Question: which of these 11 films with (110) faces reaches an ionisation energy of 7.3 eV, within 0.2 eV? We answer it with HSE06@PBE in GPAW 26.7.0, one candidate per run. We did not relax the structures with the same method. The relaxation was done before, with PBEsol. Earlier calculations provide one more number per candidate, the band gap. See the table.

| candidate | crystal structure | film | band gap (eV) |
|---|---|---|---|
| BN(110) | zinc blende | 3.8 Å | 1.927 |
| LiF(110) | rock salt | 9.9 Å | 8.070 |
| RbInS2(110) | I-42d | 7.8 Å | 3.099 |
| CsCl(110) | CsCl type | 11.5 Å | 5.656 |
| ZrO2(110) | I4_1/amd | 7.1 Å | 5.223 |
| LiCl(110) | – | 7 Å, Li at the surface | 6.391 |
| SrS(110) | – | 8 Å, Sr at the surface | 3.206 |
| Zn2GeO4(110) | I-42d | 7.6 Å | 3.967 |
| GaAlAs2(110) | Pmn2_1 | 10.8 Å | 1.483 |
| NbN(110) | I4_1md | 7.1 Å | 0.412 |
| SiO2(110) | C222_1 | 4.4 Å | 7.452 |

This rule holds for films with (110) faces in earlier results: if the band gap is larger, the ionisation energy is mostly higher too. It guides the search. We start with SiO2(110). Its ionisation energy comes out as 9.7 eV. The value is above the target. So the next crystal should have a smaller band gap. Zn2GeO4(110) has 3.967 eV, and it gives 8.9 eV. Too high. We move to a smaller band gap and choose BN(110), whose band gap is 1.927 eV. The result is 7.2 eV. The search ends here, after three runs. This is the crystal we looked for.